### Determination of the shear strain between [100] and [010] at which TaNbWMoN4 (Pmm2) attains a prescribed mean nearest-neighbour distance

This problem asks for the shear strain between [100] and [010] that brings the mean nearest-neighbour distance of TaNbWMoN4 (Pmm2) to 2.178 Å, within 0.002 Å. Each run is a PBE calculation in GPAW. Only the settings 0, +1.5, +3 and +4.5 % are available for the runs.

A first run is made at +4.5 %. It gives 2.167 Å. The first run, at the extreme setting, gave a value that was too low, which leaves only one direction open. The run at +1.5 % comes next and yields 2.188 Å. A linear estimate from the last two results places the target at about +2.9 %. The closest setting available, +3 %, gives 2.179 Å. This lies within the tolerance of the target value, and no further runs are needed.